Surface energy of Si2GeC (Pmn2_1) as a function of thickness of a film with (100) faces

The runs below seek the thickness of a film with (100) faces at which Si2GeC (Pmn2_1) has a surface energy of 0.801 J/m², within 0.020 J/m². All of them were carried out with PBEsol in GPAW. Because runs are possible only at 4.9, 6.6, 8.2 and 9.9 Å, any setting outside this list lies beyond what the data set can address.

The initial run is made at 9.9 Å and gives 0.679 J/m². The search began at one end of the settings, where the result turned out too low. Only one direction was left open after that, and the following run, at 6.6 Å, gave 0.860 J/m².

With the target enclosed by the runs at 6.6 Å and 9.9 Å, the search continues at 8.2 Å, a setting between them, where the result is 0.799 J/m². That result lies close enough to the target of 0.801 J/m², and no further runs were needed.

All of the runs discussed so far are collected in the following table, in the order in which they were made.

| thickness (Å) | surface energy (J/m²) |
|---|---|
| 9.9 | 0.679 |
| 6.6 | 0.860 |
| 8.2 | 0.799 |